## Picking a crystal by its Debye temperature: a look at crystals that contain silver

Out of 10 crystals that contain silver, which one comes to a Debye temperature of 406.0 K, within 8.0 K? We check the candidates one after another with PBEsol in the unnamed code. Earlier calculations already give the volume per atom of each candidate, as listed below.

```
candidate	structure	volume per atom (Å³)
Ag3Pt	I4/mmm	16.1
GaInAg2Te4	I-4	31.4
AlNi2AgTe4	I-42m	25.7
MgAg2SnSe4	I-42m	26.8
Ag2Pd7	P-31m	15.0
Ag2GeO3	Pmmn	13.5
AlAgRhRu	F-43m	14.2
CdAg2PbTeS3	Cm	26.5
AgRh3	P4/mmm	14.3
Cu3AgGe4P4S4	R3m	19.1
```

For crystals that contain silver, earlier results show that volume per atom and Debye temperature tend to move in opposite directions: a larger volume per atom mostly means a lower Debye temperature. We use this to pick the next candidate.

1. Our first calculation, for GaInAg2Te4, gives 173.8 K.
2. That is too low, so the next pick has a smaller volume per atom: AgRh3, at 14.3 Å³. It gives 409.3 K.

This is the crystal we were looking for.